We search 13 crystals that contain magnesium for a crystal with a maximum zone-centre phonon frequency without LO shift of 572.57 cm⁻¹, accepting deviations up to 30.00 cm⁻¹. Each candidate is calculated separately with r2SCAN in the unnamed plane-wave code. The table below gives, for each candidate, the bulk modulus obtained in earlier calculations.

```
candidate           bulk modulus (GPa)
MgSe (rock salt)                 66.26
MgZnO2 (Pmc2_1)                 136.83
MgHfAl2O6 (R3)                  195.43
LiMgC12 (P6/mmm)                170.60
Mg6TeSe5 (P3m1)                  46.83
MgZr4ZnO10 (Amm2)               157.46
CaMgHf2P4 (P4/mmm)              103.46
Mg2SiSnN4 (I-4)                 157.95
MgHg4S5 (I-4m2)                  58.66
MgO (wurtzite)                  120.75
Mg3Bi2 (P-3m1)                   40.91
MgO (rock salt)                 166.83
MgSiN2 (P3m1)                   163.58
```

Since earlier results for crystals that contain magnesium show a higher maximum zone-centre phonon frequency without LO shift mostly accompanying a higher bulk modulus, this relation serves as a guide in the search.

1. As the first candidate we take Mg3Bi2. Its maximum zone-centre phonon frequency without LO shift comes out at 239.13 cm⁻¹.
2. Because the last result is too low, we move to CaMgHf2P4, whose bulk modulus of 103.46 GPa is higher. The calculation yields 415.32 cm⁻¹.
3. From the last two results on a straight line, the target lies at about 159.29 GPa in bulk modulus. The run on Mg2SiSnN4 (157.95 GPa) gives 786.74 cm⁻¹.
4. By a straight line through the last two results, the target lies near a bulk modulus of 126.53 GPa. MgO (wurtzite) comes closest among the rest (120.75 GPa) and gives 538.92 cm⁻¹.
5. The straight line through the last two results hits the target near 125.80 GPa in bulk modulus. Of the crystals left, MgZnO2 is nearest, with 136.83 GPa. It comes out at 558.50 cm⁻¹.

With this value inside the tolerance, the crystal sought has been found, and the search ends after five runs.